Target: an electron affinity of 2.637 eV, within 0.100 eV, among 13 films that contain oxygen. Candidates are computed one by one using PBEsol in the unnamed plane-wave code.

The table lists the band gap of each candidate, taken from earlier calculations.

```
candidate,crystal structure,film,band gap (eV)
In4Te3O3(010),Cm,8.3 Å,0.80
YPO4(110),I4_1/amd,7.3 Å,4.74
Th2CeO6(001),Immm,11.7 Å,1.79
In2O3(0001),R-3c,7.3 Å,1.64
Nb2O5(010),Pmmn,12.9 Å,1.24
Li2ScInO4(100),I-4m2,10.6 Å,2.62
SrSO3(010),P2_1/m,13.1 Å,3.84
KClO3(010),P2_1/m,16.8 Å,5.13
Mg2ZnO3(11-20),P-3m1,4.5 Å,0.51
YTaO4(110),C2/c,9.5 Å,3.82
Zr5Si5S4O16(001),–,"13 Å, S at the surface",1.33
AlBiO3(11-20),R-3,10.1 Å,2.56
TiO2(010),Pnma,5.6 Å,3.48
```

Earlier results for films that contain oxygen show that those with a larger band gap mostly have a smaller electron affinity, which guides the choice. The first candidate is Zr5Si5S4O16(001), with an electron affinity of 4.627 eV. Since the value is too high, we pick YTaO4(110) with its larger band gap (3.82 eV) and obtain 1.525 eV. By a straight line through the last two results, the target lies at a band gap of about 2.93 eV. The closest remaining crystal, Li2ScInO4(100) (2.62 eV), gives 2.714 eV. That is within tolerance. This crystal is the one looked for, and the search ends.